**Pressure needed for a given density in TiTaNbN3 (P3m1)**

Target: a density of 10.008 g/cm³ ± 0.010 g/cm³ for TiTaNbN3 (P3m1). Setting varied: pressure. Method: r2SCAN, run in VASP 6.6.1. Runs are possible only at the following settings: 0, 3, 6 and 9 GPa.

The first run, at 0 GPa, gives 9.745 g/cm³. So far the value is too low, and pressure raises the density. Hence the next run uses 6 GPa. Result: 9.925 g/cm³.

By a straight line through the last two points, the target lies at about 8.8 GPa. 9 GPa is nearest and gives 10.010 g/cm³. The target 10.008 g/cm³ is met within the tolerance, and the search ends.